For InGeTe3 (R-3), the aim is a volume per atom of 31.37 Å³, within 0.10 Å³, and the biaxial strain in the (0001) plane needed for it is sought through calculations with HSE06+D3 in VASP. Runs could be performed at -4.5, -3, -1.5 and 0 % and at no other settings.

The first run, at 0 %, gives 32.10 Å³.
Here the value was too high, and stretching a crystal usually gives it more volume. The next setting chosen on that basis was -3 %, giving 30.66 Å³.
A straight line through the last two runs reaches the target at about -1.5 %. The nearest available setting is -1.5 %, which gives 31.40 Å³.
Since this is within the tolerance of the target value, the search was complete after three runs.